### Finding the strain along [0001] under uniaxial stress at which ZnO (wurtzite) reaches a target density

This search targets a density of 5.819 g/cm³ (within 0.004 g/cm³) for ZnO (wurtzite) by varying the strain along [0001] under uniaxial stress. All runs use PBEsol+D3 in SIESTA. For this question I was limited to -2, -1, 0, +1 and +2 %.

I begin at 0 %, where I find 5.797 g/cm³. At this point my result was too low. It is known that stretching a crystal usually lowers its density, so the next setting I chose was -2 %, and it yielded 5.843 g/cm³. Drawing a straight line through the two most recent results, I place the target at about -1.0 %. The calculation at -1 %, the closest setting available, yields 5.818 g/cm³. This matches the target of 5.819 g/cm³ within the tolerance, so I stopped the search after three runs.